We are looking for a crystal among 12 crystals that contain zinc whose minimum direct gap is 0.42 eV, to within 0.10 eV. Each candidate is calculated with PBEsol in GPAW 26.7.0, one after the other. The crystal structures were relaxed beforehand with PBE, a different method from the one used for these values.

For each candidate we already know the mean atomic mass, as shown below.

| candidate | mean atomic mass (u) |
|---|---|
| MgZn2O3 (Cm) | 33.8 |
| HfZnF6 (Fm-3m) | 44.7 |
| MgZnF4 (Cmmm) | 27.6 |
| V2Zn2O7 (C2/m) | 31.3 |
| Zn2CdS3 (R3) | 56.6 |
| ZrZnB2O6 (R-3) | 27.4 |
| ZnCdSe2 (R3m) | 83.9 |
| Na2ZnS2 (P2_1/c) | 35.1 |
| K2ZrZnS4 (F-43m) | 45.4 |
| TiZn2GeO6 (R3) | 34.7 |
| Mg7ZnO8 (P2/m) | 22.7 |
| MgZn2Se3 (Pmm2) | 65.3 |

Earlier results for crystals that contain zinc show that those with a higher mean atomic mass mostly have a smaller minimum direct gap. We use this to guide the choice of candidates. Our first calculation was for MgZn2O3. Its minimum direct gap is 1.26 eV. The result is above the target, which points to a crystal with a higher mean atomic mass. Next is HfZnF6 (44.7 u), giving 6.57 eV. The result for HfZnF6 moved away from the target, against the rule of thumb, so the mean atomic mass is not all that counts. Since the value is too high, we picked ZnCdSe2, which has a higher mean atomic mass of 83.9 u. The result is 0.48 eV. This is within the tolerance, so this crystal is the one sought.